The question is at which uniaxial strain along z the pressure of MgSe (rock salt) comes to 0.7 GPa to within 0.1 GPa. It is answered by calculations with r2SCAN in the unnamed plane-wave code. The protocol allows calculations at -3, -2, -1.5, -1 and −0.5 % and at no intermediate or further settings.

Starting at −0.5 %, the calculation yields 0.3 GPa. At this stage the result is too low, and stretching a crystal lowers the pressure in it. Setting −1.5 % is therefore run next. It gives 1.1 GPa. A straight line through the last two runs reaches the target at about −1.00 %. The nearest available setting is −1 %, which gives 0.7 GPa. This is within the tolerance, and the search ends.